Which biaxial strain in the (100) plane gives PbO2 (Pbcn) a volume per atom of 13.60 Å³, within 0.02 Å³? Runs with PBEsol in VASP settle it. You can run the calculation at -1, 0, +1 and +2 %, but at no other setting.

Starting point: 0 %, giving 13.73 Å³. The current result is too high. Because stretching a crystal usually gives it more volume, the step goes to −1 %. It gives 13.61 Å³. The result is close enough to 13.60 Å³, and the search ends here.